### Searching crystals that contain zinc for a target longitudinal speed of sound

The aim is to find a crystal among 11 crystals that contain zinc whose longitudinal speed of sound is 5.29 km/s, accurate to 0.07 km/s. Candidates are run one at a time with PET-OMAD-S in UPET 0.3.1. We already have the mean nearest-neighbour distances of all the candidates from earlier work:

| candidate | structure | mean nearest-neighbour distance (Å) |
|---|---|---|
| Zn3Hg3TeS5 | P3m1 | 2.40 |
| SrZnCuGe2 | I-4m2 | 2.66 |
| ZnSn2Pb3Te6 | C2/m | 3.04 |
| Zn2SeS | R3m | 2.35 |
| Zn2SnPbSb2As2 | P1 | 2.56 |
| ZnWO4 | P2/c | 1.88 |
| Zn3TeS2 | P3m1 | 2.36 |
| MgZnSe2 | P-4m2 | 2.48 |
| MgZn3S4 | P-43m | 2.34 |
| SrZn2P2 | P-3m1 | 2.55 |
| Zn3Au | Cu3Au type | 2.74 |

The choice is guided by earlier results for crystals that contain zinc, in which candidates with a larger mean nearest-neighbour distance mostly have a lower longitudinal speed of sound.

A first calculation, for Zn3TeS2, yields a longitudinal speed of sound of 4.58 km/s.

Too low, then, so we look for a smaller mean nearest-neighbour distance and pick ZnWO4 (1.88 Å). The result is 5.27 km/s.

This is the crystal we were looking for, so the search ends here.